# Going through crystals that contain sulfur to match a band gap

Which of 11 crystals that contain sulfur has a band gap of 2.3 eV, within 0.1 eV? To find out, we run HSEsol calculations in VASP, one candidate per run. Before any of these calculations, the crystal structures had been relaxed with PBEsol, which is another method.

For every candidate, we already know the mean atomic mass, listed here:

| candidate | mean atomic mass (u) |
|---|---|
| Mg4SO3 (Pm-3m) | 22 |
| NaFeS2 (P4_12_12) | 36 |
| Be4SeS3 (P-43m) | 26 |
| SrS (rock salt) | 60 |
| Sr4SO3 (Pm-3m) | 54 |
| Al2CS (R3m) | 25 |
| SnPb5Se3S3 (Cm) | 124 |
| Ge5Te2Se2S (Cm) | 81 |
| LiCrS2 (P-3m1) | 31 |
| Pb2SeS (P4/mmm) | 131 |
| Li4Cd2GeSnS8 (Pm) | 44 |

Earlier results for crystals that contain sulfur show that those with a higher mean atomic mass mostly have a smaller band gap, so we use that to choose. The search opens with NaFeS2, with a band gap of 2.1 eV. This undershoots. The search turns to Be4SeS3, whose mean atomic mass is lower at 26 u. The result is 3.4 eV. A linear estimate from the last two results suggests a mean atomic mass of roughly 34 u. The nearest remaining candidate is LiCrS2, with 31 u, and it gives 2.3 eV. Here we have it: this crystal is the one we wanted.